# A target bulk modulus among crystals of space group P3m1 that contain nitrogen

The goal is to find, among 13 crystals of space group P3m1 that contain nitrogen, a crystal with a bulk modulus of 262.00 GPa. A deviation of 7.00 GPa is accepted. The bulk modulus of each candidate is computed separately with PBEsol in the unnamed code.

For each candidate, the formation energy is already available from earlier calculations. These values are collected in the following table.

| candidate | formation energy (eV/atom) |
|---|---|
| Hf2TiCN2 | −1.597 |
| ScGa5N6 | −0.743 |
| ScIn5N6 | −0.285 |
| V2WCN2 | −0.892 |
| ZrNbCN | −1.161 |
| ZrTiMo2N4 | −1.061 |
| Ti3Al2RuN2 | −0.927 |
| Y3ScIn4B4N12 | −0.465 |
| HfMnN2 | −1.023 |
| Nb3VCN3 | −1.040 |
| TiMoN | −0.980 |
| ScAl2InN4 | −1.075 |
| NbMoN | −0.584 |

Within crystals of space group P3m1 that contain nitrogen, the formation energies and bulk moduli from earlier results mostly move in opposite directions. A higher formation energy thus points to a lower bulk modulus. This guides which candidate is tried next.

The first candidate is TiMoN. Its bulk modulus comes out as 246.85 GPa.

This is too low. A crystal with a lower formation energy is next: HfMnN2, with −1.023 eV/atom. It gives 266.39 GPa.

This crystal fulfils the target of 262.00 GPa. The search is complete.